Using the unnamed code with PBEsol, I determine which of 15 films that contain thorium has a minimum direct gap of 4.37 eV, to within 0.20 eV, by calculating one candidate after another. The table below lists the mean nearest-neighbour distance of each candidate, taken from earlier calculations.

<table>
<tr><th>candidate</th><th>crystal structure</th><th>film</th><th>mean nearest-neighbour distance (Å)</th></tr>
<tr><td>ThCl4(110)</td><td>I4_1/amd</td><td>14.9 Å</td><td>2.68</td></tr>
<tr><td>Th5Si5Se4O16(110)</td><td>–</td><td>13 Å, Se at the surface</td><td>1.85</td></tr>
<tr><td>ThTi2O6(010)</td><td>C2/m</td><td>7.6 Å</td><td>1.88</td></tr>
<tr><td>ThSbTe(100)</td><td>P4/nmm</td><td>8.8 Å</td><td>3.11</td></tr>
<tr><td>Th5Si5S4O16(110)</td><td>–</td><td>13 Å, S at the surface</td><td>1.83</td></tr>
<tr><td>ThHfSi2O8(100)</td><td>I-4m2</td><td>6.9 Å</td><td>1.73</td></tr>
<tr><td>ThAgPO(100)</td><td>P4/nmm</td><td>4.0 Å</td><td>2.37</td></tr>
<tr><td>ThSO(100)</td><td>P4/nmm</td><td>9.8 Å</td><td>2.49</td></tr>
<tr><td>ThNa2F6(10-10)</td><td>P-62m</td><td>5.2 Å</td><td>2.25</td></tr>
<tr><td>ThSeO(100)</td><td>P4/nmm</td><td>8.0 Å</td><td>2.51</td></tr>
<tr><td>ThGeO4(001)</td><td>I4_1/a</td><td>11.5 Å</td><td>1.87</td></tr>
<tr><td>Th2CeO6(001)</td><td>Immm</td><td>5.8 Å</td><td>2.31</td></tr>
<tr><td>ThBaTe4(110)</td><td>C2/m</td><td>5.7 Å</td><td>2.99</td></tr>
<tr><td>ThSiO4(110)</td><td>–</td><td>13 Å, O at the surface</td><td>1.76</td></tr>
<tr><td>ThHfAg2P2O2(100)</td><td>–</td><td>8 Å, Hf at the surface</td><td>2.32</td></tr>
</table>

Among films that contain thorium, a larger mean nearest-neighbour distance has mostly gone with a smaller minimum direct gap in earlier results. I let this guide my choice.

For the first candidate, ThGeO4(001), the result is 3.75 eV.

The value is below the target. I move to ThHfSi2O8(100), whose mean nearest-neighbour distance is smaller (1.73 Å), and obtain 4.21 eV.

That matches the target of 4.37 eV within the tolerance, and I stop after two runs.